Target: a density of 6.2 g/cm³, within 0.2 g/cm³, among 12 crystals that contain tin. Calculations are PET-OMat-S in UPET, one candidate per run. Candidates with their mean atomic mass, known in advance:

| candidate | structure | mean atomic mass (u) |
|---|---|---|
| Ge2Sn3 | P4/mbm | 100.28 |
| HfPdSn | half-Heusler | 134.54 |
| In2CuSn | P4/mmm | 102.97 |
| Si4Ge2Sn3C5 | Cm | 48.13 |
| EuPd2Sn2 | P4/nmm | 120.44 |
| Zn2SnS3 | P-3m1 | 57.61 |
| Cu2Sn | P4/nmm | 81.93 |
| HgSnN2 | P3m1 | 86.83 |
| GeSn | Pmma | 95.67 |
| CdSnSeO2 | P4/mmm | 68.42 |
| SnO2 | P6_3/mmc | 50.24 |
| ZrSnSe2S2 | C2 | 72.00 |

Earlier results for crystals that contain tin show that those with a higher mean atomic mass mostly have a higher density. I use this to choose the next candidate. Candidate 1 is Si4Ge2Sn3C5. Result: 5.1 g/cm³. Below target. Next candidate: Zn2SnS3, mean atomic mass 57.61 u, which is higher. It gives 5.0 g/cm³. Zn2SnS3 went the wrong way, contrary to the rule of thumb. Clearly the mean atomic mass is not the only factor. To bring the value up I chose CdSnSeO2, whose mean atomic mass of 68.42 u is higher. Its result is 6.2 g/cm³. Good enough: this crystal meets the target, and it took three runs.